The number of layers is varied for SnO (P4/nmm). The aim is an ionisation energy of 4.8 eV, with a tolerance of 0.1 eV. VASP computes each run with LDA. A separate relaxation with PBE+D3(BJ) gave the crystal structures. The search is limited to the settings 1, 2, 3 and 5 layers.

The first run is at 1 layer. It gives 5.7 eV. An extreme setting was tried first. The value there is too high. Only one direction is left open. Setting 3 layers is run next. It yields 4.6 eV. The runs at 1 layer and 3 layers lie on either side of the target. A run at 2 layers, between them, follows. It returns 4.8 eV. That lies within the tolerance. The search took three runs.